Using UPET with PET-OMat-S, we calculate the maximum zone-centre phonon frequency without LO shift of 11 crystals of the Cu3Au type that contain nickel, one at a time, looking for a value of 245.26 cm⁻¹ within 4.00 cm⁻¹. The table below lists the volume per atom of every candidate, taken from earlier calculations.

| candidate | volume per atom (Å³) |
|---|---|
| NiAg3 | 16.0 |
| Ni3Ge | 11.4 |
| NiPt3 | 14.5 |
| Mn3Ni | 11.3 |
| NiAu3 | 16.2 |
| AlNi3 | 11.2 |
| Ni3Pd | 12.0 |
| CoNi3 | 10.8 |
| TiNi3 | 11.7 |
| InNi3 | 13.0 |
| Ni3Pt | 12.1 |

Among crystals of the Cu3Au type that contain nickel, a larger volume per atom has mostly gone with a lower maximum zone-centre phonon frequency without LO shift in earlier results. This helps us decide which candidate to try.

For TiNi3, the first candidate, the calculated maximum zone-centre phonon frequency without LO shift is 270.75 cm⁻¹.

This is too high, so the next candidate should have a larger volume per atom: InNi3, with 13.0 Å³. It gives 245.56 cm⁻¹.

This crystal meets the requirement, so no further candidates need to be checked.